Aim: a crystal among 13 crystals that contain tin with a mean nearest-neighbour distance of 3.1760 Å, within 0.0400 Å. Method: rev-vdW-DF2 in VASP 6.6.1, one candidate at a time.

I use the known mean atomic mass of each candidate, given in this table:

| candidate | structure | mean atomic mass (u) |
|---|---|---|
| Cd7SnSe6S2 | P4mm | 90.22 |
| InCuSn | I4mm | 99.03 |
| Sn5TeSe8S | P3m1 | 92.33 |
| NbSnSe2S2 | P3m1 | 72.28 |
| ZnGe2SnTe5 | P3m1 | 107.48 |
| GeSnO2 | P4/nmm | 55.83 |
| GeSnSb2Se5 | R3m | 92.19 |
| HfWSnSe6 | P3m1 | 106.10 |
| Sn2TeSe | Pmn2_1 | 111.00 |
| SnPb4Te4S | R3m | 149.00 |
| PbSnS2 | Amm2 | 97.51 |
| HfSi5SnC5 | P3m1 | 41.47 |
| LiSn2C4 | Amm2 | 41.77 |

I guide the choice by a trend seen in earlier results for crystals that contain tin: those with a higher mean atomic mass mostly have a larger mean nearest-neighbour distance.

My first calculation is for NbSnSe2S2. It gives 2.5829 Å.

With the result below the target, I go to a higher mean atomic mass and calculate Sn2TeSe (111.00 u). It gives 2.8819 Å.

The last value is too low. I continue with SnPb4Te4S, whose mean atomic mass of 149.00 u is higher, and get 3.1573 Å.

With this crystal the target is met, and I end the search after three runs.